The aim here is to find the pressure at which Zr2HfTiO8 (Pmm2) has a density of 6.78 g/cm³, give or take 0.02 g/cm³. Each run uses SevenNet-l3i5+D3(BJ) in SevenNet. Runs can be done only at 0, 2.5, 5 and 10 GPa, and at no other settings.

Run one is at 0 GPa and comes out at 6.74 g/cm³. The current value is too low. It is known that pressure raises the density, so 2.5 GPa is the sensible next setting. It gives 6.86 g/cm³. Between 0 GPa and 2.5 GPa, two adjacent settings, the result passes 6.78 g/cm³, yet neither one lands within tolerance. The nearest is 0 GPa, giving 6.74 g/cm³. A linear estimate places the crossing near 0.8 GPa.